Sought: the share of La replaced by Sc that gives LaS (rock salt) a lattice parameter b of 3.824 Å ± 0.020 Å. Method: PBEsol. Program: VASP. Calculations are available only at 0, 33.3, 66.7 and 100 %.

Starting at 33.3 %, the value obtained is 3.979 Å.
Above target, direction unknown. A second run at 0 % gives 4.104 Å.
A straight line through the last two results puts the target near 75 %. At 66.7 %, the nearest setting available, the value is 3.823 Å.
The deviation from the target 3.824 Å is within the tolerance, so the search stops here.